We searched for the biaxial strain in the (100) plane that gave W3MoSe5S3 (Cm) a strain normal to the plane of -0.397 %, within 0.060 %. The calculations used PBE+D3(BJ) in VASP. We could run the calculations at -1.6, -0.8, +0.8 and +1.6 % and at no other settings.

First we tried +1.6 %. That gave -0.579 %. So far the result was too low. It is known that a crystal that is stretched in a plane usually gets thinner across it. That pointed to +0.8 % as the next setting. The run gave -0.295 %. +0.8 % and +1.6 % were neighbouring settings. The target of -0.397 % lay between their results. Neither result was within the tolerance. The closer one was +0.8 %, at -0.295 %. A straight line between the two results reached the target at about +1.09 %.